# Workflow record: minimum direct gap of AlB7N8 (P-6m2) controlled by pressure

At which pressure would the minimum direct gap of AlB7N8 (P-6m2) come to 2.98 eV, within 0.02 eV? This was determined by r2SCAN+D3(BJ) calculations in VASP. Runs were possible only at the following settings: 0, 1, 2 and 3 GPa.

Starting at 0 GPa, the calculated value was 3.32 eV. A value that was too high came from the first run, which had used the setting at the end of the range. The search therefore continued with 2 GPa on the only side left, and this run gave 3.06 eV. The last two runs, joined by a straight line, pointed to about 2.6 GPa. At 3 GPa, the closest available setting, the result was 2.97 eV. The result lay close enough to the target of 2.98 eV, so the search stopped here.